# Finding a wanted volume per atom among crystals that contain lanthanum

Here we go through 12 crystals that contain lanthanum, calculating the volume per atom of one at a time with SevenNet-0+D3(BJ) in SevenNet 0.13.0, until one reaches 14.61 Å³ within 0.20 Å³. We already know the mean atomic mass of all candidates. It is listed here.

```
candidate	structure	mean atomic mass (u)
Ba2LaNbO6	C2/m	60.2
LaLuO3	I4/mcm	72.4
CaLa2ZrO6	P2_1/c	50.5
LaGd3Pt4Bi4	P-43m	185.6
SrLaScO4	I4mm	47.9
LaYAl2O6	P4/mmm	37.8
LaSc3O6	Imm2	37.0
LaY3Zr4O14	R-3m	45.2
LaScO3	I4/mcm	46.4
LaLuAl2O6	Imm2	46.4
Li6LaYP4	P2/m	32.8
LaScO3	P3m1	46.4
```

Among crystals that contain lanthanum, a higher mean atomic mass has in earlier results mostly gone with a larger volume per atom, and we use this to pick the next candidate. The search begins with LaYAl2O6. Its calculated volume per atom is 10.45 Å³. That falls short. A crystal with a higher mean atomic mass is next, namely Ba2LaNbO6 at 60.2 u, giving 16.36 Å³. Linear estimation from the last two results points to a mean atomic mass of about 53.6 u. Next is CaLa2ZrO6, closest at 50.5 u, giving 14.50 Å³. This crystal is the one we were looking for.